## The maximum zone-centre vibration frequency of GaAlP2 (R3m) as the share of Ga replaced by In is varied

In this exercise we ask at which share of Ga replaced by In the maximum zone-centre vibration frequency of GaAlP2 (R3m) reaches 425.30 cm⁻¹, within 1.00 cm⁻¹. We answer the question with PET-MAD-S 1.6 calculations in UPET. You are limited to the settings 0, 33.3, 66.7 and 100 %, and no runs can be made at values in between.

As a starting point we take 66.7 %, and the result is 417.02 cm⁻¹. This is too low, and from a single run we cannot tell which way to go, so we make a second run at 33.3 %. It gives 425.77 cm⁻¹. This result is within the tolerance, which completes the search. For an exact value of 425.30 cm⁻¹, interpolation between the runs gives a setting of about 35.1 %.